To find the pressure at which Ti7C3N4 (I4mm) has a mean nearest-neighbour distance of 2.1313 Å (within 0.0005 Å), I did a series of LAK runs with VASP. We can run at 0, 1.5, 3 and 4.5 GPa, but not at anything in between or beyond those.

A first calculation at 0 GPa came out at 2.1383 Å. Because pressure usually brings the atoms closer together, a value that is too high tells you which side of the range to search. I therefore went to 1.5 GPa and got 2.1346 Å. Drawing a straight line through the last two results gives about 2.8 GPa for the target. The closest setting I could use was 3 GPa, and there the result was 2.1312 Å. That falls within the tolerance, so no further runs were needed.